### Progress on finding a wanted band gap among crystals that contain tin

Among 13 crystals that contain tin, we look for a band gap of 3.75 eV within 0.20 eV, running HSE06 calculations in VASP 6.6.1 for one candidate at a time. These calculations start from structures that we relax beforehand with PBEsol.

We already know the mean atomic mass of all candidates, as the following table shows.

```
candidate,structure,mean atomic mass (u)
Li2SnBr4Cl2,I4/mmm,58.1
MgSnPbSe3,P3m1,97.9
MgSnSeS,R3m,63.5
Li2SnO3,Cmc2_1,30.1
HfTi2SnO8,P2,43.4
Si5SnN8,I-4,26.5
TiSnPb2O6,Imm2,67.7
BaZrTiSnO6,F-43m,49.1
Si14GeSn,P-42m,36.5
PtSn4,Ccce,134.0
Sn3Se2S,P-3m1,91.0
HfSnO4,Cmmm,60.2
Ba2SrSn3O9,P4/mmm,57.5
```

The choice follows a trend from earlier results for crystals that contain tin: where the mean atomic mass is higher, the band gap is mostly smaller. We start with Sn3Se2S, which gives 0.35 eV. The result is too low, so we move to a crystal with a lower mean atomic mass: Si14GeSn, with 36.5 u. It gives 0.88 eV. The last value lies below the target, so the next candidate needs a lower mean atomic mass. We choose Si5SnN8 (26.5 u), which gives 4.76 eV. A linear estimate from the last two results suggests a mean atomic mass of roughly 29.1 u. The closest remaining candidate is Li2SnO3, with 30.1 u, whose calculation yielded 3.74 eV. This crystal meets the criterion, and the search closes.